The task is to identify which of 15 crystals that contain cadmium has an elastic constant C11 of 101.61 GPa within 3.00 GPa. Candidates are calculated one after another with PET-MAD-S 1.6, using UPET.

For each candidate, the volume per atom has been obtained in earlier calculations. These values are collected in the table below.

```
candidate	structure	volume per atom (Å³)
Cd2NF	R-3m	14.4
Cs2CdPbF6	Fm-3m	20.0
ZnCdPF	P-6m2	18.5
Cd4BiAsCl2	P3m1	31.8
Cd3Hg5S8	P3m1	25.9
Cd2AsI	R-3m	26.9
Zn3Cd3Te4Se2	P3m1	29.7
SrCdF4	R-3m	14.5
CdSnTeS	P4/mmm	26.6
Zn3CdS4	P-43m	20.9
CdRuP2	R3m	20.6
ZnCdPb2As4	I-4	28.2
Cd6SeS5	P3m1	25.9
Zn2Cd3HgTe6	P3m1	33.0
Zn2CdHg3S6	P3m1	23.7
```

Earlier results for crystals that contain cadmium show that those with a larger volume per atom mostly have a lower elastic constant C11. This was used to guide the choice of candidates.

1. The calculation for Cd3Hg5S8, chosen as the first candidate, gives 75.29 GPa.
2. This result is too low, so a crystal with a smaller volume per atom is taken next: Zn3CdS4, with a volume per atom of 20.9 Å³. It gives 93.32 GPa.
3. The straight line through the latest two results reaches the target near a volume per atom of 18.6 Å³. ZnCdPF, whose volume per atom of 18.5 Å³ is the closest of the remaining candidates, is calculated next and gives 115.14 GPa.
4. A straight line through the last two results places the target at a volume per atom of about 20.0 Å³. Of the remaining candidates, Cs2CdPbF6 (20.0 Å³) comes closest and gives 103.04 GPa.

This is within the tolerance of the target, 101.61 GPa, and this crystal is therefore identified as the one sought. The search ended after four runs.